### A search among crystals that contain sulfur for a target mean nearest-neighbour distance

Which of 11 crystals that contain sulfur has a mean nearest-neighbour distance of 1.402 Å, within a tolerance of 0.050 Å? To answer this, the mean nearest-neighbour distance of individual candidates is calculated in turn with rVV10 in the unnamed plane-wave code. The table below gives the mean atomic mass of the candidates, known before the search begins.

| candidate | mean atomic mass (u) |
|---|---|
| Zn2HgS3 (P1) | 71.25 |
| Hg3BiSbS2Cl8 (Cm) | 85.35 |
| Al4Si4TeS3 (Pm) | 37.00 |
| H2C4SN (P2_1/c) | 12.02 |
| Ti3Se2S4 (P-3m1) | 47.75 |
| CdGeS2 (P4/mmm) | 62.29 |
| CS2 (Pnma) | 25.38 |
| Nb2S5 (Pmmn) | 49.44 |
| MoSeS (Pnma) | 68.99 |
| VS2 (CdI2 type) | 38.35 |
| ZrHfTeS3 (Cm) | 82.25 |

Among crystals that contain sulfur, a higher mean atomic mass has generally been found to accompany a larger mean nearest-neighbour distance in earlier results. The selection of candidates is guided accordingly.

The first candidate is Zn2HgS3, with a mean nearest-neighbour distance of 2.369 Å. To lower the result, a candidate with a lower mean atomic mass is selected, namely CS2 (25.38 u). It yields 1.565 Å. Drawing a straight line through the two most recent results, the target corresponds to a mean atomic mass of roughly 16.08 u. Among the candidates left, H2C4SN, with 12.02 u, lies closest, and its calculation gives 1.273 Å. None of the untried candidates has a mean atomic mass between 12.02 u and 25.38 u, which is the range that the results and the guiding rule indicate for the wanted crystal. The search is therefore closed without a result. The nearest value obtained was 1.273 Å, for H2C4SN.